### Biaxial strain in the (001) plane and the minimum direct gap of FeSbO2F2 (C2/c)

Question: at which biaxial strain in the (001) plane does the minimum direct gap of FeSbO2F2 (C2/c) reach 0.699 eV, within 0.010 eV? Answered by calculations with PBEsol in GPAW 26.7.0. Only the settings -1.6, -0.8, 0, +0.8 and +1.6 % are available for calculation.

At 0 %, the first run gives 0.589 eV. Since the value is too low and one run cannot show the direction, the next run is at +0.8 %. It gives 0.652 eV. By a straight line through the last two points, the target lies at about +1.40 %. Next run at +1.6 %, the nearest possible setting, gives 0.692 eV. The target is 0.699 eV, and this result is within the tolerance. Total: three runs.